Which of 11 crystals that contain tin has a volume per atom of 28.16 Å³, within 0.60 Å³? The volume per atom is calculated with PBE in the unnamed plane-wave code, one candidate at a time. The table gives the known mean atomic mass for every candidate.

| candidate | structure | mean atomic mass (u) |
|---|---|---|
| SnO2 | P-42_1m | 50 |
| CaSn2 | fluorite | 92 |
| BaSnO3 | cubic perovskite | 61 |
| Sn3Cl | Cu3Au type | 98 |
| Sn3PbS4 | Cmmm | 86 |
| Sn2Sb | R3m | 120 |
| Sn4Se3 | P4/nmm | 102 |
| SnSe | I4/mmm | 99 |
| NbSn2Te3 | P-3m1 | 119 |
| Sn2Se | P6/mmm | 105 |
| SnSe2 | P-3m1 | 92 |

Among crystals that contain tin, a higher mean atomic mass has mostly gone with a larger volume per atom in earlier results, and the choice follows this.

The search starts with SnO2, which gives 12.58 Å³. The result falls short, so the search moves to a higher mean atomic mass: Sn4Se3 (102 u) yields 27.98 Å³. This is the crystal that was sought, and the search ends.